# Selecting one of the crystals of space group R-3m that contain lead by its elastic constant C33

The question is which of 11 crystals of space group R-3m that contain lead reaches an elastic constant C33 of 44 GPa to within 2 GPa. Candidates are calculated one after another with MACE-MPA-0 in MACE. The candidates and their mean nearest-neighbour distance, as obtained in earlier calculations, are set out below.

<table>
<tr><th>candidate</th><th>mean nearest-neighbour distance (Å)</th></tr>
<tr><td>TiPbN2</td><td>2.2708</td></tr>
<tr><td>Ca3Li3CdPb</td><td>3.3670</td></tr>
<tr><td>SnPbCl4</td><td>3.0291</td></tr>
<tr><td>Pb7Se5S2</td><td>3.0718</td></tr>
<tr><td>HgPbS2</td><td>2.8498</td></tr>
<tr><td>Pb2SO</td><td>2.7554</td></tr>
<tr><td>SnPb4Te3S2</td><td>3.1334</td></tr>
<tr><td>Cd2Pb3Te4Se</td><td>3.1121</td></tr>
<tr><td>Pb5SeS4</td><td>3.0228</td></tr>
<tr><td>Pb2SeS</td><td>3.0437</td></tr>
<tr><td>ZnPb6Te7</td><td>3.2064</td></tr>
</table>

Within crystals of space group R-3m that contain lead, the mean nearest-neighbour distance and the elastic constant C33 have so far tended to move in opposite directions, those with a larger mean nearest-neighbour distance mostly having a lower elastic constant C33. This informs the selection. Candidate 1: Pb7Se5S2. Result: 64 GPa. The result exceeds the target. The next candidate therefore has a larger mean nearest-neighbour distance: ZnPb6Te7 (3.2064 Å), which gives 59 GPa. Since the value lies above the target, Ca3Li3CdPb is chosen for its larger mean nearest-neighbour distance of 3.3670 Å. Its result is 45 GPa. The result matches the target of 44 GPa, so this crystal is the one looked for, found after three runs.